# Screening crystals that contain barium for a chosen minimum direct gap

The question is which of 11 crystals that contain barium has a minimum direct gap of 3.67 eV, within 0.10 eV. The minimum direct gap is calculated for one candidate at a time with RPBE in VASP. The geometries used here come from an earlier relaxation with PBEsol. The mean atomic mass, known beforehand for all candidates, is given in the table below.

```
candidate            mean atomic mass (u)
Ba3HfTi2O9 (P4mm)                   55.35
Ba3Ti2SnO9 (P4/mmm)                 51.36
BaSiN2 (Cmce)                       48.36
BaSrAs4O12 (P2/m)                   39.81
Ba10Br4N5Cl (R-3m)                  89.92
BaSrNb4O12 (P2/m)                   43.81
BaNaBi (P-62m)                     123.10
BaSrP4O12 (P2/m)                    30.05
BaSeS3 (P2_1/m)                     62.50
BaCa2As2 (Cmc2_1)                   73.47
RbBaI3 (Pnma)                      120.70
```

The choice of candidates is guided by earlier results for crystals that contain barium, in which a higher mean atomic mass has mostly gone together with a smaller minimum direct gap. First up is Ba3HfTi2O9, with a result of 2.00 eV. As the result lies below the target, the search continues with BaSrP4O12, where the mean atomic mass is lower at 30.05 u, and obtains 5.58 eV. The last two results, joined by a straight line, suggest a mean atomic mass of about 43.55 u. That makes BaSrNb4O12 the next choice, with 43.81 u, and it returns 3.75 eV. This is the crystal we were looking for, so the search stops here.